For AlB5P6 (Amm2), the volume per atom depends on the pressure. We look for the setting that gives 16.43 Å³, within 0.10 Å³, using GFN1-xTB in tblite 0.8.0. Not every setting can be computed. The runs are limited to 0, 1.5, 3 and 6 GPa.

At 0 GPa, the starting point, the value comes out as 17.61 Å³. Here the result is too high. Since pressure lowers the volume per atom, we can tell where to look rather than guess. The next run uses 1.5 GPa, and it yields 16.42 Å³. That is close enough to 16.43 Å³, and we can stop here.